Calculations with PBE, performed in GPAW 26.7.0, are used to find the pressure that brings the lattice parameter a of Ga3Pt5 (Cmmm) to 7.4227 Å within 0.0090 Å. Runs can be carried out at 0, 5, 10 and 15 GPa and at no other settings.

At 0 GPa, a value of 7.5493 Å is obtained.

The last value was found to be too high. This points to the side of 5 GPa, because pressure usually shortens the lattice parameters, and a value of 7.4826 Å was obtained with that setting.

A linear estimate from the last two runs places the target at about 9.5 GPa. The calculation is therefore performed at 10 GPa, the closest available setting, and yields 7.4247 Å.

Since the deviation from 7.4227 Å is within the tolerance, this setting was accepted and the search was terminated after three runs.